Solution: choosing the thickness of a film with (11-20) faces that gives MgCd3Te2S2 (R3m) its wanted band gap

The task is to find the thickness of a film with (11-20) faces at which MgCd3Te2S2 (R3m) has a band gap of 1.99 eV, within 0.05 eV. The runs use r2SCAN in VASP. The crystal structures were relaxed beforehand with another method, PBEsol. Results can be obtained for 4.3, 6.5, 8.7 and 10.8 Å, and for no other settings.

Run one is made at 10.8 Å and gives 1.75 eV.

Result of the first run: too low, at an extreme setting. That leaves the settings on one side only. Next: 6.5 Å, which gives 2.13 eV.

Since the target falls between the values at 6.5 Å and 10.8 Å, 8.7 Å is tried, giving 2.00 eV.

Here the result meets the target of 1.99 eV within the tolerance, and the search is finished.